Which of the crystals of space group Imm2 that contain phosphorus has the wanted maximum zone-centre phonon frequency without LO shift

The question: which of 16 crystals of space group Imm2 that contain phosphorus has a maximum zone-centre phonon frequency without LO shift of 407 cm⁻¹, within 5 cm⁻¹? The maximum zone-centre phonon frequency without LO shift is calculated with PET-OMat-S in UPET 0.3.1, for one candidate at a time.

We start from the mean atomic mass, which is known for all candidates:

| candidate | mean atomic mass (u) |
|---|---|
| Ga3SbAsP | 73 |
| Al3AsP2 | 36 |
| In7As2P5 | 79 |
| GaSb2AsP2 | 75 |
| AlGa4AsP4 | 50 |
| TaNbAsP | 95 |
| AlGa2As2P | 58 |
| Ga2SbAs2P | 74 |
| Al7Sb4P3 | 55 |
| Ta2AsP | 117 |
| Al2GaSbP2 | 51 |
| TaVP2 | 73 |
| AlGa2Sb2P | 73 |
| Ga3As2P | 65 |
| Al2GaP3 | 36 |
| Al5As4P | 47 |

Among crystals of space group Imm2 that contain phosphorus, a higher mean atomic mass mostly goes with a lower maximum zone-centre phonon frequency without LO shift. We use this to choose the next candidate.

The first candidate is Ga3SbAsP. Its maximum zone-centre phonon frequency without LO shift comes out at 315 cm⁻¹. A lower mean atomic mass should bring the value up. So we try Al3AsP2, at 36 u. The result is 424 cm⁻¹. A straight line through the last two results puts the target at a mean atomic mass of about 42 u. Of the candidates left, Al5As4P comes nearest, at 47 u, and it gave 413 cm⁻¹. That is too high. So we pick a crystal with a higher mean atomic mass: AlGa4AsP4, whose mean atomic mass is 50 u. It gives 426 cm⁻¹. This goes the wrong way. AlGa4AsP4 breaks the rule of thumb, which shows that the mean atomic mass alone does not decide. The search continues. A higher mean atomic mass should bring the value down. So we try AlGa2As2P, at 58 u. The result is 400 cm⁻¹. Drawing a straight line through the last two results suggests a mean atomic mass of about 56 u. Next is Al7Sb4P3, which comes nearest with 55 u. It returns 405 cm⁻¹. This crystal meets the target of 407 cm⁻¹. The search is complete.